At which biaxial strain in the (001) plane does the strain normal to the plane of Si2GeO6 (C222) reach 1.9 %, to within 0.2 %? Calculations with PET-MAD-S 1.6 in UPET answer this. Calculations are limited to -1.6, -0.8, +0.8 and +1.6 %.

First run at +0.8 %: the result is -1.0 %. So far the result is too low. It is known that a crystal that is stretched in a plane usually gets thinner across it. The search therefore moves to -0.8 %, which gives 1.0 %. A straight line through the two latest points meets the target at roughly -1.52 %. Next is -1.6 %, the nearest available, giving 1.9 %. That is within the tolerance, so the search ends here.